The question: at which pressure does the lattice parameter c of Ga2CuAgSe4 (I-4) reach 11.054 Å, within 0.020 Å? Calculations with PET-OMAD-S in UPET 0.3.1 answer it. Only the settings 0, 1.5, 3 and 6 GPa are open to us.

At 6 GPa, the first run yields 10.804 Å. At this point the value is too low. A known fact helps here: pressure usually shortens the lattice parameters. It points the search toward 1.5 GPa. The value for 1.5 GPa is 11.053 Å. At 1.5 GPa the result is 11.053 Å, close enough to 11.054 Å. We stop here, after two runs.